# Looking through crystals that contain zirconium for the right maximum zone-centre phonon frequency without LO shift

Which of the 14 crystals that contain zirconium has a maximum zone-centre phonon frequency without LO shift of 464 cm⁻¹, give or take 20 cm⁻¹? I checked one candidate at a time with SevenNet-l3i5 calculations in SevenNet.

Here is the mean nearest-neighbour distance for each candidate, taken from earlier calculations:

| candidate | mean nearest-neighbour distance (Å) |
|---|---|
| Zr4AlN3 (P6_3/mmc) | 2.382 |
| Zr5TiN6 (P-3m1) | 2.271 |
| LaZrNO2 (Pmma) | 2.174 |
| Zr2HfSiO8 (P2/m) | 1.973 |
| SrCa2Zr3O9 (P4/mmm) | 2.255 |
| CaZr2PbO6 (P4mm) | 2.134 |
| ZrTiC2 (P4/nmm) | 2.196 |
| ZrSe2 (P4_2/nmc) | 2.717 |
| Zr3GeO8 (Immm) | 2.006 |
| Zr2HfNbO8 (Amm2) | 2.073 |
| LiZr2AlO6 (Pmm2) | 1.995 |
| ZrHf2TiSe8 (P-42m) | 2.634 |
| ZrTi3Se8 (P-4m2) | 2.535 |
| ZrGeO4 (P2_1/m) | 1.855 |

The guide here was a trend from earlier results for crystals that contain zirconium, in which a larger mean nearest-neighbour distance mostly comes with a lower maximum zone-centre phonon frequency without LO shift.

Starting with Zr5TiN6, I got a maximum zone-centre phonon frequency without LO shift of 555 cm⁻¹. Since the result was too high, I moved to a crystal with a larger mean nearest-neighbour distance, Zr4AlN3 (2.382 Å), and got 463 cm⁻¹. This one fits, and the search ended after two runs.